Finding a crystal with a chosen maximum zone-centre phonon frequency without LO shift among crystals that contain aluminium

Using PET-OMat-S in UPET, we work through 12 crystals that contain aluminium, one at a time, in search of a maximum zone-centre phonon frequency without LO shift of 324.2 cm⁻¹ within 10.0 cm⁻¹. The following table shows the bulk modulus of each candidate, taken from earlier calculations.

| candidate | bulk modulus (GPa) |
|---|---|
| Gd2AlCo2As (P4mm) | 54.24 |
| Al8Ni6CuPt (Pmmm) | 155.09 |
| AlIn6Sb7 (Cm) | 41.13 |
| GaAlN2 (P-4m2) | 180.19 |
| Al2InP2N (I-4m2) | 91.56 |
| TiNbAl3Co3 (P-4m2) | 146.76 |
| Al4GaN5 (R3m) | 186.21 |
| Zr2AlInN4 (Cmmm) | 189.35 |
| Al4CoNiPt2 (P4/mmm) | 172.49 |
| Al3CuAs2Se2 (P-4m2) | 65.27 |
| AlFe2SbO6 (R3) | 171.84 |
| GaAlP2 (P-4m2) | 78.04 |

Earlier results for crystals that contain aluminium show that those with a higher bulk modulus mostly have a higher maximum zone-centre phonon frequency without LO shift. This guides the choice of candidates. We begin with Al4GaN5, which gives 820.2 cm⁻¹. This is too high, so we turn to a crystal with a lower bulk modulus: AlIn6Sb7, with 41.13 GPa, which gives 280.7 cm⁻¹. A straight line through the last two results puts the target at a bulk modulus of about 52.83 GPa. Of the remaining candidates, Gd2AlCo2As comes closest, with 54.24 GPa, and gives 326.0 cm⁻¹. This crystal meets the target of 324.2 cm⁻¹, and the search stops.